# The biaxial strain in the (0001) plane at which Sc2InN3 (P-3m1) reaches the wanted mean nearest-neighbour distance

We looked for the biaxial strain in the (0001) plane that brings the mean nearest-neighbour distance of Sc2InN3 (P-3m1) to 2.256 Å, with a tolerance of 0.001 Å, using SevenNet-0 in SevenNet. The calculations could be done at -0.8, 0, +0.8 and +1.6 % only.

The run at 0 % comes out at 2.264 Å. Our current value is too high. From physics we expect that stretching a crystal usually moves its atoms apart. Following that, we chose −0.8 %, and it gave 2.256 Å. We stopped here, since this result is within the tolerance. In total the search took two runs.